Finding the share of O replaced by N that gives AlGa3O6 (Cm) a chosen lattice parameter c

Task: find the share of O replaced by N that gives AlGa3O6 (Cm) a lattice parameter c of 5.787 Å, within 0.003 Å. The answer comes from PBEsol calculations done in the unnamed code. The search is limited to the settings 0, 4.17, 8.33 and 16.67 %, since runs are possible there and nowhere else.

The first setting is 0 %, and it gives 5.773 Å. The result of the first run, taken at an end of the available settings, is too low. This leaves the settings on one side only. With 8.33 %, the calculation gives 5.786 Å. At 8.33 % the 5.787 Å target is reached, with 5.786 Å. That took two runs.